We look for the shear strain between [001] and [110] that brings the mean nearest-neighbour distance of Ta (bcc) to 2.784 Å, allowing a tolerance of 0.002 Å. The calculations use LDA in GPAW. Since calculations could be done at 0, +1.12, +2.25 and +3.38 % only, the question must be answered among these values.

A first calculation at 0 % yields 2.815 Å. The first run used a setting at the end of the available range, and its result was too high. Only settings on one side therefore remain, and the next to try is +1.12 %, which gives 2.800 Å. Fitting a straight line to the last two runs puts the target at about +2.3 %. We take +2.25 %, as close as we can get, and find 2.785 Å. The run at +2.25 % gives 2.785 Å and so meets the target. In total we needed three runs.